We determine, through calculations with PBE0@PBE in GPAW 26.7.0, the strain along [11-20] under uniaxial stress at which the band gap of Pt2SnSe3S3 (P3m1) equals 1.38 eV within 0.01 eV. The calculations start from structures that had already been relaxed with r2SCAN+D3(BJ). Runs were possible at -0.75, 0, +0.75 and +1.5 % and at no other settings, which limits the question to these points.

A first calculation at 0 % gives 1.59 eV. The value is too high. Because one run cannot indicate the direction, a second one at +1.5 % is needed, and it gives 1.38 eV. This lies within the tolerance, so the search ends here.